# Finding a crystal of the desired transverse speed of sound among crystals of space group P4/mmm

The search covered 15 crystals of space group P4/mmm, and the aim was a transverse speed of sound of 1.982 km/s, within 0.090 km/s. The transverse speed of sound was obtained for each candidate in turn with MACE-MPA-0 in MACE. The mean atomic mass of each candidate was already known and is listed in the following table.

```
candidate   mean atomic mass (u)
Ba2TaAlO6                   57.9
NiIrSi4                     60.5
AlTlNi2                     87.2
NaRu2BiO6                   53.0
HfAl2GeO6                   40.1
GaInTe2                    109.9
NbGaCo2                     70.1
Al2RhMo                     63.2
ScAlN2                      25.0
HfTaB2                      95.3
SrMgTe2                     91.8
Ge2SnPbSe4                  98.4
NaLaRu2O6                   46.0
NaAs                        49.0
BaSrBi5Sb                  174.0
```

The selection was guided by earlier results for crystals of space group P4/mmm, in which the transverse speed of sound was mostly lower where the mean atomic mass was higher. For Al2RhMo, the first candidate, the transverse speed of sound was 3.204 km/s. The value lay above the target. The next candidate therefore had a higher mean atomic mass: HfTaB2, with 95.3 u, which gave 3.400 km/s. The calculation for HfTaB2 went against the rule of thumb and led away from the target. Evidently more than the mean atomic mass mattered. The search went on. Since the result was too high, the search moved to GaInTe2, a crystal with a higher mean atomic mass of 109.9 u. Its value was 1.725 km/s. A straight line through the last two results put the target at a mean atomic mass of about 107.7 u. Of the candidates left, Ge2SnPbSe4 came nearest, at 98.4 u, and it gave 1.974 km/s. This crystal matched the target, and the search was complete after four runs.